The question is at which share of N replaced by C the volume per atom of TaNb4N5 (Amm2) reaches 11.564 Å³, within 0.040 Å³. I answered it with PBE calculations in GPAW 26.7.0. We can only run the calculations at 0, 40, 60, 80 and 100 %.

The first run, at 60 %, gives 11.268 Å³. Too low. One point does not tell which way to move, so the next run is at 80 % and gives 11.429 Å³.

The last two runs give a linear estimate of about 97 %. The next run is at 100 %, the nearest setting, and gives 11.589 Å³. This lies within the tolerance of the target, which ends the search.

The table lists every run from the steps above, in order.

```
share replaced (%)  volume per atom (Å³)
60                                11.268
80                                11.429
100                               11.589
```